**Identifying, among lead-doped crystals, a crystal of given substitution energy**

The task is to find which of 13 lead-doped crystals has a substitution energy of 2.98 eV, within 0.07 eV. The substitution energy is calculated for one candidate at a time with PET-MAD-S 1.6 in UPET.

The table below lists the distance to the site's neighbours of each candidate, taken from earlier calculations.

| candidate | crystal structure | defect | mean distance to neighbours (Å) |
|---|---|---|---|
| Cu2ZnSnS4 | I-42m | Pb-doped, cell of 40 atoms | 2.775 |
| Ti2InN | P6_3/mmc | Pb-doped, cell of 32 atoms | 3.050 |
| Ti4AlGa3 | Pmmm | Pb-doped, cell of 32 atoms | 2.897 |
| Bi | R-3m | Pb-doped, cell of 32 atoms | 3.335 |
| In4Te3 | R-3m | Pb-doped, cell of 28 atoms | 3.219 |
| InCuO2 | R-3m | Pb-doped, cell of 28 atoms | 2.320 |
| MgAl3 | Cmmm | Pb-doped, cell of 32 atoms | 3.031 |
| Bi2SbSe3 | P-3m1 | Pb-doped, cell of 24 atoms | 3.091 |
| SiSnC2 | R3m | Pb-doped, cell of 28 atoms | 2.295 |
| NiBi | NiAs type | Pb-doped, cell of 32 atoms | 2.725 |
| InAlSb2 | R3m | Pb-doped, cell of 28 atoms | 2.965 |
| ZnAg2SnS4 | I-4 | Pb-doped, cell of 32 atoms | 2.534 |
| InCuSeS | R3m | Pb-doped, cell of 28 atoms | 2.861 |

Earlier results for lead-doped crystals show that those with a larger distance to the site's neighbours mostly have a lower substitution energy. This guides the choice of candidates.

Starting with Pb-doped Ti4AlGa3, the calculated substitution energy is 1.55 eV. As the result lies below the target, Pb-doped ZnAg2SnS4 is chosen next for its smaller distance to the site's neighbours of 2.534 Å. It yields 1.06 eV. Against the rule of thumb, Pb-doped ZnAg2SnS4 lies further from the target than the previous candidate. The distance to the site's neighbours is therefore not the only factor, and the search goes on. With the value too low, the next choice is Pb-doped SiSnC2, whose distance to the site's neighbours of 2.295 Å is smaller. The calculation gives 2.95 eV. The value is within the tolerance of the target, so this is the crystal that was looked for, and three runs were needed.